Here the aim is to find, among 15 crystals that contain antimony, one with a mean nearest-neighbour distance of 2.51 Å, within 0.03 Å. The calculations use r2SCAN in VASP 6.6.1 and cover one candidate at a time.

The table lists each candidate with its mean atomic mass, which is already known.

| candidate | structure | mean atomic mass (u) |
|---|---|---|
| Al4Sb2AsP | Cm | 57.2 |
| Cs2AgSbI6 | P4/mmm | 125.7 |
| AlGa2SbAs2 | Imm2 | 73.0 |
| Al3Ga3Sb2As3P | P31m | 65.8 |
| Al4SbAsP2 | Pmm2 | 45.8 |
| Al3InSb2P2 | Pmm2 | 62.7 |
| In2CdGeSb4 | I-42m | 112.7 |
| Rb2SbCl6 | Fm-3m | 56.2 |
| MnPtSb | half-Heusler | 123.9 |
| Zn2SnPbSb2As2 | Fmm2 | 106.3 |
| SnBiSbTe4 | I-4m2 | 137.1 |
| AlGa3Sb4 | Amm2 | 90.4 |
| B6Sb | R-3m | 26.7 |
| InAuPdSb | F-43m | 135.0 |
| PdSb | NiAs type | 114.1 |

For crystals that contain antimony, a higher mean atomic mass mostly goes with a larger mean nearest-neighbour distance. The search uses this as a guide. The first candidate is In2CdGeSb4. Its mean nearest-neighbour distance comes out as 2.73 Å. This lies above the target. A crystal with a lower mean atomic mass is tried next: AlGa2SbAs2, at 73.0 u. The result is 2.50 Å. That matches the target. No further crystal needs to be checked.